At which biaxial strain in the (001) plane does the density of BaSrTi2O6 (Pmm2) come to 5.542 g/cm³, within 0.007 g/cm³? This was answered with r2SCAN calculations in the unnamed plane-wave code. Runs were possible only at -2.4, -1.2, 0, +1.2 and +2.4 %.

A first calculation at 0 % returned 5.561 g/cm³. The value so far was too high. Since stretching a crystal usually lowers its density, the next run used +1.2 %, which gave 5.525 g/cm³. No available setting satisfied the tolerance. The two neighbouring runs, 0 % and +1.2 %, enclosed 5.542 g/cm³ between them. The nearer result belonged to +1.2 % (5.525 g/cm³), and linear interpolation indicated about +0.6 %.